**Which of the crystals that contain magnesium reaches the wanted effective hole mass**

The goal is to find, among 12 crystals that contain magnesium, one with an effective hole mass of 0.696 mₑ ± 0.050 mₑ. Each candidate is calculated with TASK in VASP. Structures come from an earlier relaxation with r2SCAN. Earlier calculations give the following values of minimum direct gap for the candidates.

| candidate | minimum direct gap (eV) |
|---|---|
| MgSiSbAs (I2_12_12_1) | 1.653 |
| MgCd2Se2S (P3m1) | 2.060 |
| MgHgO2 (R-3m) | 3.330 |
| Mg2AlAuTe4 (I-42m) | 2.353 |
| Mg4Bi2O (I4/mmm) | 2.079 |
| MgGaInO4 (Imma) | 4.161 |
| MgWN2 (P6_3/mmc) | 1.999 |
| Mg2AlAgTe4 (I-42m) | 3.314 |
| Mg2Zn3TeS4 (R3m) | 1.657 |
| MgPb2Se2S (P3m1) | 1.964 |
| Mg3Zn3Se2S4 (P3m1) | 3.414 |
| MgInAsSe (R3m) | 1.675 |

The choice of candidate follows a trend seen in earlier results for crystals that contain magnesium: a larger minimum direct gap mostly comes with a larger effective hole mass.

For Mg2AlAuTe4, the first candidate, the calculated effective hole mass is 0.634 mₑ. The value falls short. MgHgO2, with a larger minimum direct gap of 3.330 eV, is tried next and gives 1.420 mₑ. That is too high, so a crystal with a smaller minimum direct gap comes next: Mg2AlAgTe4, with a minimum direct gap of 3.314 eV. It gives 0.710 mₑ. It is the crystal that was looked for, found after three runs.